**Looking among crystals that contain niobium for one with the wanted formation energy**

The question here is which of 9 crystals that contain niobium has a formation energy of -0.37 eV/atom, within 0.09 eV/atom. The formation energy is calculated with PBEsol in CP2K, one candidate at a time.

Here is the mean nearest-neighbour distance of each candidate, as known from earlier calculations:

| candidate | structure | mean nearest-neighbour distance (Å) |
|---|---|---|
| KBaNbSnO6 | F-43m | 2.1869 |
| NbRuO4 | Cmmm | 2.0015 |
| NbPO5 | P4/nmm | 1.6102 |
| NbSiBi | P4/nmm | 2.7500 |
| SrCa3Nb2O9 | P-3m1 | 2.0893 |
| HfNb3C4 | Pmmn | 2.2359 |
| HfNb2V2N5 | R3m | 2.1299 |
| Nb4ZnPt | C2/m | 2.7952 |
| NbAlFe2 | Heusler | 2.5346 |

Earlier results for crystals that contain niobium show that those with a larger mean nearest-neighbour distance mostly have a higher formation energy, so I used that to guide the choice.

Starting with HfNb3C4, the result was -0.61 eV/atom.

Too low, so the search moved to a larger mean nearest-neighbour distance. The next candidate, NbAlFe2 with 2.5346 Å, gave -0.37 eV/atom.

Since that is close enough to -0.37 eV/atom, this crystal is the one the search was meant to find, and the search ends after two runs.